Using VASP and PBE+U, the net spin moment per atom of 15 crystals of space group P6_3/mmc is calculated one candidate at a time until a value of 5.133 μB within 0.090 μB is found.

The table below lists the volume per atom of each candidate, taken from earlier calculations.

\begin{tabular}{lr}
\hline
candidate & volume per atom (Å³) \\
\hline
Mn4InFeO7 & 13.4 \\
Rb3FeNi2F9 & 15.1 \\
Mn4GaFeO7 & 12.8 \\
Gd9Nb4As & 27.8 \\
Eu2RuGe3 & 23.2 \\
AlGaCo4O7 & 11.4 \\
Ba3NiRe2O9 & 13.9 \\
EuPt4Sn4 & 22.6 \\
Cs2RbMn2F9 & 19.1 \\
GdZrPt6 & 17.2 \\
Cs2KNi2F9 & 17.8 \\
Mn4CrGaO7 & 12.7 \\
Cs3Mg2NiF9 & 15.9 \\
Gd3Ir6Si2Ge & 17.5 \\
Ba2EuAl3Ga2 & 27.6 \\
\hline
\end{tabular}

Earlier results for crystals of space group P6_3/mmc show that those with a larger volume per atom mostly have a larger net spin moment per atom. For crystals of space group P6_3/mmc, this is used to guide the choice.

A value of 0.571 μB is calculated for the first candidate, Cs2RbMn2F9. As the last value lies below the target, Gd9Nb4As, with a larger volume per atom of 27.8 Å³, follows. It yields 5.168 μB. This crystal is therefore the one sought, and the search ends after two runs.